Among 12 crystals of space group Pmn2_1 that contain boron, which one has a density of 13.656 g/cm³, within 0.200 g/cm³? We calculate the density one candidate at a time with PBEsol in GPAW.

We already know the mean atomic mass of all the candidates:

| candidate | mean atomic mass (u) |
|---|---|
| HgSiB2C | 52.46 |
| ZnSiB2C | 25.42 |
| FeIr2MoB2 | 92.98 |
| ScVB2 | 29.38 |
| Mn2GaB | 47.60 |
| FeNiB2 | 34.04 |
| ScTaB2 | 61.88 |
| CoNiB2 | 34.81 |
| MgGeB2C | 26.11 |
| FeCoB2 | 34.10 |
| CdGeB2C | 43.73 |
| HgGeB2C | 61.37 |

Among earlier results for crystals of space group Pmn2_1 that contain boron, those with a higher mean atomic mass mostly have a higher density, so that is what guides the choice here.

First up is Mn2GaB, which gives 7.174 g/cm³.

Since that is too low, FeIr2MoB2, with a higher mean atomic mass of 92.98 u, is next. Result: 13.702 g/cm³.

So the search stops here, since this crystal is the one we were after, found after two runs.